We look for the pressure that brings the density of NbPbNO2 (P4/mmm) to 9.009 g/cm³, within 0.020 g/cm³, using LDA calculations in Quantum ESPRESSO 7.5. The accessible settings are limited to 0, 3, 6 and 12 GPa.

A first run at 0 GPa yields 8.885 g/cm³. 6 GPa is chosen next, because the value is too low and pressure raises the density. It gives 9.121 g/cm³. A linear estimate from the last two runs gives about 3.2 GPa. The next run uses the nearest setting, 3 GPa, and gives 9.006 g/cm³. That is within the tolerance. The search stops here, after three runs.

All runs described above, in the order they were made:

\begin{tabular}{lr}
\hline
pressure (GPa) & density (g/cm³) \\
\hline
0 & 8.885 \\
6 & 9.121 \\
3 & 9.006 \\
\hline
\end{tabular}